Calculations with LDA in GPAW are made for one candidate at a time to find which of 10 crystals of four elements has a minimum direct gap of 0.829 eV to within 0.100 eV. Prior to these calculations, all structures had been relaxed with r2SCAN.

The table below gives the mean atomic mass of every candidate, known in advance.

```
candidate    structure  mean atomic mass (u)
Li2TiTeO6           R3                    29
LaLuY2O6            Pm                    59
Al3Ga2InSb6         Pm                    89
ZnCdSeS            R3m                    72
Si3Ge2SnN8          C2                    33
NaCuH2S2            Pm                    25
In4TeSe2S           Cm                    97
Hf2TiGeO8           Cm                    50
Zr2HfPb3S9        P3m1                    85
MgHfAl2O6       P4/mmm                    35
```

In earlier results for crystals of four elements, mean atomic masses and minimum direct gaps mostly moved in opposite directions: a higher mean atomic mass, a smaller minimum direct gap. This trend guides the selection here.

Run 1: Li2TiTeO6, 2.827 eV. Above target. The next candidate, LaLuY2O6, has a higher mean atomic mass of 59 u and returns 3.909 eV. The value for LaLuY2O6 went the wrong way, which shows that mean atomic mass is not all that counts. The search proceeds. Since the result is above target, In4TeSe2S is chosen for its higher mean atomic mass of 97 u. It gives 0.533 eV. Fitting a straight line to the last two results gives a mean atomic mass near 94 u. Al3Ga2InSb6, with 89 u, is closest among those left and returns 0.303 eV. The result for Al3Ga2InSb6 moved away from the target, against the rule of thumb. Mean atomic mass is therefore not the only factor. The search continues. Since the result is below target, ZnCdSeS is chosen for its lower mean atomic mass of 72 u. It gives 0.864 eV. The value agrees with 0.829 eV within tolerance, which identifies this crystal as the one being searched for.